**Screening point defects in crystals that contain aluminium for a crystal with a given maximum gap near the Fermi level**

We want to find, among 13 point defects in crystals that contain aluminium, one whose maximum gap near the Fermi level is 1.218 eV to within 0.100 eV. Each candidate is calculated in turn with PBEsol in VASP.

Earlier calculations give the distance to the site's neighbours for every candidate, as listed in the following table.

```
candidate,crystal structure,defect,mean distance to neighbours (Å)
Al3In5AsP7,Cm,10% Pb,2.6957
Al2SbP,P-4m2,"Si-doped, cell of 32 atoms",2.4208
AlN,wurtzite,"Sn-doped, cell of 48 atoms",2.1537
Al2AsP,Cm,"25% Te, −3.6% biaxial strain in the (11-20) plane",2.6379
Al6P5N,P31m,"S-doped, cell of 36 atoms",2.3939
KAlSiO4,P31c,"Ga-doped, cell of 42 atoms",1.8221
Al2GaAsP2,Imm2,"Mg-doped, cell of 30 atoms",2.5247
Al2InAsP2,P3m1,"Ge-doped, cell of 24 atoms",2.4348
Al2Ga2InAs5,R3m,"Mg-doped, cell of 30 atoms",2.5639
AlInCdO4,Imma,"Sb-doped, cell of 28 atoms",2.1655
Al2Ga2As3P,Pm,8.33% Si,2.3998
Na2LiAlH6,Fm-3m,"Pb-doped, cell of 40 atoms",2.1190
Al3InO6,Cm,16.7% N,2.0663
```

Earlier results for point defects in crystals that contain aluminium show that those with a larger distance to the site's neighbours mostly have a smaller maximum gap near the Fermi level. This guides the choice of the next candidate. The first candidate is Al3In5AsP7 with 10% Pb, and its maximum gap near the Fermi level comes out as 0.347 eV. The value lies below the target, so the next candidate should have a smaller distance to the site's neighbours. We choose Mg-doped Al2GaAsP2 (2.5247 Å) and obtain 1.193 eV. This is the crystal we wanted, and the search ended after two runs.